## Setting the lattice parameter a of AuPO4 (C2/c) by variation of share of O replaced by Se

For AuPO4 (C2/c), the share of O replaced by Se is varied until the lattice parameter a comes to 7.66 Å within 0.02 Å. Method: PBEsol, program: the unnamed code. No settings other than 0, 4.17, 6.25 and 12.5 % can be run.

The search begins at 12.5 %, which gives 7.33 Å.

6.25 % was chosen next, because the first run, made at one end of the range, had given a value that was too low and left settings on only one side. It gave 7.39 Å.

Right direction, too short a step. A run further on, at 4.17 %, gives 7.51 Å.

By a straight line through the two latest results, the target lies at about 1.6 %. The run at 0 %, nearest to it, gives 7.65 Å.

This meets the target of 7.66 Å within the tolerance. No further runs were made.

All runs are collected below in the order performed.

| share replaced (%) | a (Å) |
|---|---|
| 12.5 | 7.33 |
| 6.25 | 7.39 |
| 4.17 | 7.51 |
| 0 | 7.65 |